The question here is at which pressure the mean nearest-neighbour distance of LaLuAl2O6 (I-42m) reaches 1.992 Å, within 0.002 Å. I answer it with calculations using PET-OMat-S in UPET. The calculations can be set up at 0, 3, 6 and 12 GPa, and at no other settings.

I start at 0 GPa, which gives 2.002 Å. The value so far is too high. Since pressure usually brings the atoms closer together, the next run moves to 3 GPa, which gives 1.993 Å. That is close enough to the target of 1.992 Å, and the search stops after two runs.